Which of 13 crystals that contain tantalum has a maximum zone-centre phonon frequency without LO shift of 392 cm⁻¹, within 30 cm⁻¹? Candidates are calculated one at a time, using PBEsol in VASP 6.6.1.

The mean nearest-neighbour distance of every candidate is known from earlier calculations. It is listed below.

| candidate | mean nearest-neighbour distance (Å) |
|---|---|
| Ta3Ru2W (P4/mmm) | 2.722 |
| TaInPt (half-Heusler) | 2.681 |
| TiTa2Mo3 (P4/mmm) | 2.746 |
| Li2TaNbO6 (C2) | 1.979 |
| Sr2TaGaO6 (I4/m) | 2.106 |
| TaSbO5 (Pmmm) | 1.939 |
| Ba2TaBiO6 (R-3) | 2.174 |
| K2TaBiO6 (Fm-3m) | 2.172 |
| HfTaAlC (P-6m2) | 2.375 |
| TiTaMo2 (P2/m) | 2.695 |
| TaPbO3 (cubic perovskite) | 2.188 |
| Ca2TaAlO6 (P4/mmm) | 2.034 |
| CsLiTa2O6 (P4/mmm) | 2.169 |

Earlier results cover crystals that contain tantalum. In these, the maximum zone-centre phonon frequency without LO shift is mostly lower where the mean nearest-neighbour distance is larger. The search uses this as a guide.

1. CsLiTa2O6 is calculated first. It gives 846 cm⁻¹.
2. The result exceeds the target. So the search moves to a larger mean nearest-neighbour distance, picking TaInPt (2.681 Å). The result is 188 cm⁻¹.
3. This undershoots. The search turns to HfTaAlC, whose mean nearest-neighbour distance is smaller at 2.375 Å. The result is 650 cm⁻¹.

The target of 392 cm⁻¹ was not reached. The results point to a mean nearest-neighbour distance between 2.375 Å and 2.681 Å for the wanted crystal. This follows from the rule that guided the search. No untried candidate has a mean nearest-neighbour distance in that window. The best result was 188 cm⁻¹, for TaInPt.